The share of Sr replaced by Ba at which NaSrP (P-62m) reaches a chosen volume per atom

At which share of Sr replaced by Ba does the volume per atom of NaSrP (P-62m) reach 25.74 Å³, within 0.20 Å³? To answer this I ran calculations with MACE-MPA-0 in MACE. As it stands, we can compute results at 0, 33.3, 66.7 and 100 % and at no other settings.

The first run, at 33.3 %, gave 26.59 Å³. The result is too high, but a single run cannot indicate the direction. A second run at 0 % gave 25.61 Å³. With this result the target is met within the tolerance, after two runs. Interpolating between the runs, exactly 25.74 Å³ would be reached at about 4.4 %.